The aim of this series of runs is to find the biaxial strain in the (001) plane at which the volume per atom of Cs2Sn2Br3Cl3 (Pmm2) reaches 37.2 Å³, within 0.1 Å³. Each run is an r2SCAN calculation in the unnamed code. Runs can be carried out at -2.4, -1.2, 0, +1.2 and +2.4 % and at no other settings.

Starting at 0 %, the value obtained is 37.7 Å³. The result up to here was too high. Given that stretching a crystal usually gives it more volume, the appropriate next setting was -2.4 %, and it gave 36.7 Å³. A straight line through the last two runs reaches the target at about -1.2 %. The nearest available setting is -1.2 %, and the run there gives 37.2 Å³. The result falls within the tolerance around the target 37.2 Å³, which ended the search after three runs.

For reference, the following table gives each of these runs in the sequence in which they were performed.

\begin{tabular}{lr}
\hline
strain (\%) & volume per atom (Å³) \\
\hline
0 & 37.7 \\
-2.4 & 36.7 \\
-1.2 & 37.2 \\
\hline
\end{tabular}